The question here is which of the 10 crystals of two elements comes to a volume per atom of 30.0 Å³, to within 0.9 Å³. Calculations are done one candidate at a time, with r2SCAN in the unnamed code.

Each candidate's mean atomic mass, known in advance, is as follows.

| candidate | mean atomic mass (u) |
|---|---|
| LaH3 (Fm-3m) | 35 |
| CsI (CsCl type) | 130 |
| AlO3 (I4/mmm) | 19 |
| GaSb (rock salt) | 96 |
| SiTe2 (CdI2 type) | 94 |
| ZnS2 (Pa-3) | 43 |
| Sc2F (P4_2/nmc) | 36 |
| Be2C3 (P-3m1) | 11 |
| BaF2 (fluorite) | 58 |
| GaN (P6_3/mmc) | 42 |

Earlier work on crystals of two elements suggests that their mean atomic masses and volumes per atom mostly rise together, a higher mean atomic mass going with a larger volume per atom. That guided the selection here.

Be2C3 is calculated first and gives 7.2 Å³.

With the result too low, the next choice is SiTe2, which has a higher mean atomic mass (94 u). The calculation gives 29.5 Å³.

As this is close enough to the target of 30.0 Å³, no further crystals were examined.